The task is to find, among 13 crystals of three elements, one with a band gap of 2.360 eV, to within 0.200 eV. Each candidate needs its own PBE calculation in VASP.

The table below lists the formation energy of each candidate, taken from earlier calculations.

```
candidate  structure  formation energy (eV/atom)
Ga4Ni3Pt          R3                      -0.458
Ga3As2P       P6_3mc                      -0.349
CaMnSb2       I4/mmm                      -0.404
SrSO3         P2_1/m                      -2.194
NiRuGe2       P4/mmm                      -0.116
CsSn2Br5      I4/mcm                      -1.156
Li2Si2O5        Ccc2                      -2.649
RuWN2         P4/mmm                       0.494
V4AlSe8        F-43m                      -0.778
La3AlC         Pm-3m                      -0.219
NbAg3Se4       P-43m                      -0.450
LaLuO3          C2/m                      -3.490
ZnSeO4          Pnma                      -0.895
```

The choice follows a trend from earlier results for crystals of three elements. Where the formation energy is higher, the band gap is mostly smaller. The search begins with La3AlC. The calculation yields a band gap of 0.000 eV. The result lies below the target. You move to a lower formation energy and pick CsSn2Br5 (-1.156 eV/atom), which yields 2.445 eV. That matches the target of 2.360 eV, and the search ends after two runs.